At what biaxial strain in the (001) plane does the elastic constant C13 of Si3Ge (P-4m2) reach 67.20 GPa, within 0.50 GPa? Calculations with PBEsol in Quantum ESPRESSO are used to answer this. Calculations are available only at -2.4, -1.6, -0.8 and 0 %.

We start at 0 %, which gives 57.82 GPa. The first run sat at the limit of the available settings and fell short of the target. The next run, with -0.8 %, gives 60.17 GPa. The target is not yet reached in this direction. At -2.4 %, further on, the value is 67.01 GPa. This run is within the tolerance, and the search concludes after three runs.

The following table collects every run described above, ordered as they were carried out.

| strain (%) | C13 (GPa) |
|---|---|
| 0 | 57.82 |
| -0.8 | 60.17 |
| -2.4 | 67.01 |